Search over share of Zr replaced by Hf for a given volume per atom of Zr3SiO8 (P-43m)

For Zr3SiO8 (P-43m), we look for the share of Zr replaced by Hf at which the volume per atom equals 10.300 Å³ within a tolerance of 0.020 Å³. The answer is found by running r2SCAN calculations in VASP 6.6.1 at several settings. The settings available for runs are 0, 16.7, 50, 83.3 and 100 %, and each run uses exactly one of them.

A first calculation at 16.7 % returns 10.557 Å³.

The value is above the target. Since one run alone does not tell in which direction to go, a second one follows at 0 %, giving 10.611 Å³.

Drawing a straight line through the two most recent results puts the target at about 96 %. The closest setting that can be used is 100 %, which gives 10.289 Å³.

With this the search was complete, since the result is within the tolerance.